Locating a wanted Debye temperature among crystals of space group P4/mmm that contain oxygen

The search covers 17 crystals of space group P4/mmm that contain oxygen and seeks a Debye temperature of 527 K, within 10 K, using PBE in VASP for one candidate after another.

Below, the table shows the mean atomic mass of each candidate, available beforehand.

```
candidate  mean atomic mass (u)
BaSrZr2O6                    50
Ba2ZnHgO4                    76
TiPbSO2                      64
CaTiSO2                      30
Ba2ScTaO6                    60
KCuO                         40
CaCuO2                       34
ZrHfGe2O6                    51
HfAl2SnO6                    45
Rb2Sn2O5                     54
SrCaSn2O6                    46
Ca2TaAlO6                    38
CaTiTeO2                     50
CaTiSeO2                     40
Ba2ZrPbO6                    67
NaLaTi2O6                    35
KHf2BiO6                     70
```

Earlier results for crystals of space group P4/mmm that contain oxygen show that those with a higher mean atomic mass mostly have a lower Debye temperature. This guides the choice of candidates. The first candidate is CaTiTeO2. Its Debye temperature is 410 K. That is too low, so the next candidate has a lower mean atomic mass: Ca2TaAlO6, with a mean atomic mass of 38 u. It gives 635 K. A linear estimate from the last two results places the target near a mean atomic mass of 44 u. The closest candidate left is HfAl2SnO6, at 45 u, which yields 614 K. Since the value lies above the target, the search picks SrCaSn2O6, whose mean atomic mass of 46 u is higher. It gives 533 K. This crystal meets the target of 527 K, so no further candidate follows.